Question: which of 12 crystals of space group P2_1 that contain oxygen reaches a transverse speed of sound of 3.044 km/s, to within 0.070 km/s? Candidates are run one after another with MACE-MPA-0 in MACE 0.3.16. The table below lists the volume per atom of each candidate, as found in earlier calculations.

```
candidate     volume per atom (Å³)
TiNbNO3                     10.663
LuNbO4                      12.005
TiNbO4                      10.692
ScNbO4                      11.331
YTaO4                       12.300
YNbO4                       12.534
TaVO4                       10.702
Hf2TeSO2                    16.770
LuTaO4                      11.833
CsAsH2O4                    17.053
ZrNbO4                      11.635
Mg2AlInP2O10                13.702
```

Earlier results for crystals of space group P2_1 that contain oxygen show that those with a larger volume per atom mostly have a lower transverse speed of sound. This helps decide which candidate to try next. We start with YTaO4, which gives 3.195 km/s. Too high. We move to a larger volume per atom and try Mg2AlInP2O10 (13.702 Å³), which gives 3.054 km/s. The search ends with Mg2AlInP2O10, at 3.054 km/s, which meets the target of 3.044 km/s.